# A crystal with the chosen ionisation energy among films that contain carbon

The question is which of 9 films that contain carbon has an ionisation energy of 4.79 eV, within 0.03 eV. The ionisation energy is calculated for one candidate at a time with PBE+D3(BJ) in CP2K. Before these calculations, all structures were relaxed with PBEsol. The band gap of each candidate is known from earlier calculations and is listed below.

| candidate | crystal structure | film | band gap (eV) |
|---|---|---|---|
| SiC3(11-20) | R3m | 5.6 Å | 0.4 |
| SiC(11-20) | wurtzite | 6.2 Å, H-capped | 3.5 |
| Sr2Li2TeC(100) | Pmn2_1 | 8.2 Å | 0.3 |
| KLaC2O6(100) | Pmn2_1 | 7.7 Å | 3.3 |
| Si2Ge4Sn3C(100) | Imm2 | 4.0 Å | 0.4 |
| Si4Ge2SnC3(11-20) | P3m1 | 3.5 Å | 0.8 |
| ZnSiCS(11-20) | R3m | 9.9 Å | 1.0 |
| Si2GeSnC2(11-20) | P3m1 | 3.5 Å | 0.6 |
| Si2GeC(100) | Pmn2_1 | 9.9 Å | 0.4 |

Earlier results for films that contain carbon show that those with a larger band gap mostly have a higher ionisation energy. This guides the choice of the next candidate.

The calculation for ZnSiCS(11-20), the first candidate, gives 4.88 eV. The result is above the target. I turn to a crystal with a smaller band gap, Si4Ge2SnC3(11-20) (0.8 eV), which gives 4.99 eV. The result for Si4Ge2SnC3(11-20) goes against the guide, so band gap cannot be the only factor. The search continues from here. Since the value is too high, a smaller band gap is needed. Si2GeSnC2(11-20) has 0.6 eV and gives 4.77 eV. With this, the crystal that meets the target of 4.79 eV is found, and the search ends.